At which strain along [1-100] under uniaxial stress does the mean nearest-neighbour distance of Ga2O3 (R-3c) come to 1.9158 Å, within 0.0005 Å? Runs with r2SCAN in the unnamed code were made to find out. The set of settings was fixed in advance at 0, +1.5, +3 and +4.5 %, so runs could be made at these values only.

A first run at +1.5 % gave 1.9224 Å. The value was too high. With only one run, the direction was unknown, so a second run followed at 0 %, giving 1.9253 Å. The last two runs, joined by a straight line, met the target near +4.9 %. The next run used +4.5 %, as near as was available, and gave 1.9160 Å. That met the target of 1.9158 Å within the tolerance, so the search stopped.